### Matching a wanted Young's modulus within crystals that contain palladium

This section describes a search over 14 crystals that contain palladium. The target is a Young's modulus of 88.52 GPa, with a tolerance of 5.00 GPa, and each Young's modulus is computed with SevenNet-l3i5 in SevenNet, one candidate at a time. From earlier calculations, the formation energy of each candidate is already known. The values are listed below.

| candidate | structure | formation energy (eV/atom) |
|---|---|---|
| Ni3Pd2 | C2/m | 0.033 |
| EuPd2AsP | P4mm | −0.860 |
| Ni4Pd | C2/m | 0.033 |
| ZnPd6BBi | P-6 | −0.282 |
| Co3Pd3Si2 | Pmmm | −0.306 |
| TiFeNi3Pd3 | P-4m2 | −0.305 |
| Pd4W | I4/m | −0.110 |
| CoPdGe2 | P2_1 | −0.263 |
| FeCo2Pd | P2/m | 0.056 |
| NiPdSiGe | Pmn2_1 | −0.423 |
| La9Pd5Pt | P1 | −0.730 |
| PdPtGe2 | Pmn2_1 | −0.484 |
| NiPd2Pt2Ge | Pmmm | −0.120 |
| CaLaPd4As4 | C2/m | −0.839 |

Earlier results suggest a useful rule for crystals that contain palladium: those with a higher formation energy mostly have a higher Young's modulus. The search followed this rule.

The first candidate is FeCo2Pd, and its Young's modulus comes out as 192.78 GPa. Since the value is too high, the next choice is NiPdSiGe, with a lower formation energy of −0.423 eV/atom. Its result is 93.39 GPa. This is within the tolerance of the target value, so this crystal is the one we wanted and no further candidates need to be checked.